Sought: the strain along [0001] under uniaxial stress that gives Al2O3 (R-3c) a band gap of 5.79 eV ± 0.01 eV. Method: PBE. Program: VASP. Calculations are available only at 0, +0.8, +1.6 and +2.4 %.

An initial calculation at 0 % gives 5.85 eV. Run 1 was placed at a boundary setting and returned a value above the target. All remaining candidates lie on one side of it. The next run, at +1.6 %, returned 5.71 eV. By a linear estimate from the two latest runs, the target lies at about +0.69 %. The run is made at +0.8 %, the nearest possible setting, and gives 5.80 eV. The deviation from the target 5.79 eV is within the tolerance, so the search stops here.